For GaAs (Pa-3), we want a volume per atom of 22.1 Å³ (within 0.1 Å³) and ask which pressure gives it. Calculations with GFN1-xTB in tblite were used to find out. Our choice was restricted to the settings we could actually run, which were 0, 1, 2 and 4 GPa.

At 1 GPa, the result is 21.7 Å³. So far the value is too low. We know that pressure lowers the volume per atom, so the next step was 0 GPa, which gave 22.1 Å³. This meets the target of 22.1 Å³ within the tolerance, which ends the search.